The target is a mean nearest-neighbour distance of 3.220 Å, within 0.050 Å. The candidates are 15 crystals of two elements. They are calculated one after the other with LDA+U in VASP 6.6.1. Each candidate's mean atomic mass is already available. The table shows it:

```
candidate   structure  mean atomic mass (u)
CdS          wurtzite                  72.2
MnF2           rutile                  31.0
In2O3           P-3m1                  55.5
GdIn3      Cu3Au type                 125.4
SiO2         P4_2/mnm                  20.0
CdO         rock salt                  64.2
TiO2         fluorite                  26.6
LuIn3      Cu3Au type                 129.9
WO3            P6/mmm                  58.0
MgIn3      Cu3Au type                  92.2
WO2          P4_2/mnm                  71.9
ScIn3      Cu3Au type                  97.4
GdSb        rock salt                 139.5
Y2O3            P-3m1                  45.2
La2O3           P-3m1                  65.2
```

Earlier results for crystals of two elements show that a higher mean atomic mass mostly goes with a larger mean nearest-neighbour distance. This guides the choice among these candidates.

1. The first candidate is TiO2. Its mean nearest-neighbour distance comes out at 2.076 Å.
2. Below target. We move to a higher mean atomic mass and calculate ScIn3, at 97.4 u. This gives 3.110 Å.
3. Since the result is too low, the next choice is GdIn3, with a higher mean atomic mass of 125.4 u. The calculation gives 3.207 Å.

The result matches the target within the tolerance. The search ends with this crystal after three runs.